The search looks among 11 films with (10-10) faces that contain nitrogen for one with an electron affinity of 3.84 eV, within 0.04 eV. Candidates are calculated one by one with PBE in SIESTA. The crystal structures were relaxed beforehand with PBEsol. The table lists the band gap of each candidate from earlier calculations.

| candidate | crystal structure | film | band gap (eV) |
|---|---|---|---|
| Sc2InN3(10-10) | P-3m1 | 11.2 Å | 0.4 |
| Al2BN3(10-10) | – | 8 Å, B at the surface | 3.4 |
| Al2InN3(10-10) | – | 8 Å, In at the surface | 0.6 |
| AlN(10-10) | – | 8 Å, Al at the surface | 2.7 |
| GaN(10-10) | wurtzite | 11.0 Å | 1.7 |
| ScAl2N3(10-10) | – | 8 Å, Sc at the surface | 1.9 |
| ScAlN2(10-10) | R-3m | 5.3 Å | 0.5 |
| ScInN2(10-10) | R-3m | 3.8 Å | 0.5 |
| Sc2GaN3(10-10) | P-3m1 | 8.1 Å | 0.8 |
| InN(10-10) | wurtzite | 15.3 Å | 0.2 |
| ScAl2Ga3N6(10-10) | P31m | 14.5 Å | 2.4 |

The choice among films with (10-10) faces that contain nitrogen is guided by earlier results. Within films with (10-10) faces that contain nitrogen, a larger band gap mostly comes with a smaller electron affinity. Al2BN3(10-10) comes first and gives an electron affinity of 3.09 eV. Since the value is below the target, ScAl2Ga3N6(10-10) is chosen for its smaller band gap of 2.4 eV. Its result is 3.44 eV. The target lies above this value, so GaN(10-10), at a smaller band gap of 1.7 eV, is calculated next: 3.85 eV. This crystal meets the target of 3.84 eV, so the search stops here.